**Looking through crystals that contain zirconium for the target longitudinal speed of sound**

Goal: find which of 12 crystals that contain zirconium has a longitudinal speed of sound of 9.0 km/s, within 0.1 km/s. We calculate the longitudinal speed of sound one candidate at a time with rigid-ion Morse in LAMMPS.

The volumes per atom of the candidates come from earlier calculations and are listed below.

```
candidate   structure  volume per atom (Å³)
BaSrZr2O6        Pmma                14.549
CaZrO3            R-3                13.919
BaSrZrTiO6      F-43m                13.436
BaCaZr2O6      P4/mmm                14.393
Zr4TiO10         R-3m                10.818
Sr3ZrTi2O9      P-3m1                12.795
Zr3GeO8          C2/m                11.903
Zr2TiSnO8        Pmma                12.057
Ba3Zr2TiO9     P4/mmm                14.167
ZrSiGeSnO8      I-4m2                11.351
Mg2ZrO4          Imma                12.017
BaSrZrTiO6   P4_2/mmc                13.425
```

The choice follows a trend from earlier results: in crystals that contain zirconium, the volume per atom and longitudinal speed of sound mostly move in opposite directions, so a larger volume per atom points to a lower longitudinal speed of sound. We start with Sr3ZrTi2O9 and get 7.6 km/s. Too low. We pick Zr4TiO10 with a smaller volume per atom of 10.818 Å³ and obtain 9.0 km/s. This crystal fits 9.0 km/s, so the search closes after two runs.